The aim was to identify, among 12 crystals of space group Cm that contain oxygen, a crystal whose minimum direct gap is 3.2 eV to within 0.1 eV, with each candidate calculated in turn by r2SCAN+rVV10 in VASP. All calculations were carried out on structures that had been relaxed beforehand using PBEsol.

The previously known mean atomic masses of the candidates are collected in the following table.

| candidate | mean atomic mass (u) |
|---|---|
| ScAl2GaO6 | 26.5 |
| BaSrTi2O6 | 41.7 |
| Ta3VO10 | 53.8 |
| Na3AgH4O4 | 20.4 |
| In2SiGeO7 | 40.2 |
| HfTi3O8 | 37.5 |
| Al3InO6 | 29.2 |
| Ga3InO6 | 42.0 |
| PbH2O2 | 48.2 |
| Zn2GeO3 | 41.9 |
| CdH2O2 | 29.3 |
| Zn2CdO3 | 48.5 |

For crystals of space group Cm that contain oxygen, earlier results indicate that the minimum direct gap is mostly smaller where the mean atomic mass is higher. We use this to guide the choice.

1. A first calculation for Zn2CdO3 gives 0.5 eV.
2. The value lies below the target, and the next candidate, ScAl2GaO6, has a lower mean atomic mass of 26.5 u. It yields 4.6 eV.
3. On a linear estimate from the two most recent results, the target corresponds to a mean atomic mass near 34.0 u. The closest remaining candidate is HfTi3O8, at 37.5 u. Its result is 3.5 eV.
4. On a linear estimate, the target should be met at a mean atomic mass near 40.5 u. In2SiGeO7, with a mean atomic mass of 40.2 u, is the nearest of the remaining crystals and gives 3.1 eV.

This crystal is therefore the one that was looked for, and the search ends after four runs.